Among 12 crystals with the cubic perovskite structure, one with an effective electron mass of 0.151 mₑ within 0.010 mₑ is sought. MS2 calculations in GPAW treat one candidate at a time.

Earlier calculations give the band gap of each candidate, listed below.

| candidate | band gap (eV) |
|---|---|
| KZnF3 | 3.9 |
| BaTiO3 | 2.1 |
| KCdF3 | 3.3 |
| TlPbI3 | 1.2 |
| SrHfO3 | 4.0 |
| HfSnO3 | 1.7 |
| SnPbO3 | 2.0 |
| CaHfO3 | 4.0 |
| BaZrO3 | 3.5 |
| HfPbO3 | 2.4 |
| BaSnO3 | 1.2 |
| KMgF3 | 7.8 |

The candidates are crystals with the cubic perovskite structure. Earlier results for crystals with the cubic perovskite structure indicate that a larger band gap mostly comes with a larger effective electron mass, and this guides which candidate is tried.

A first calculation for KCdF3 yields 0.455 mₑ.

Too high: the search moves to a smaller band gap, choosing TlPbI3 (1.2 eV). The result is 0.151 mₑ.

This crystal is the one sought, and the search ends after two runs.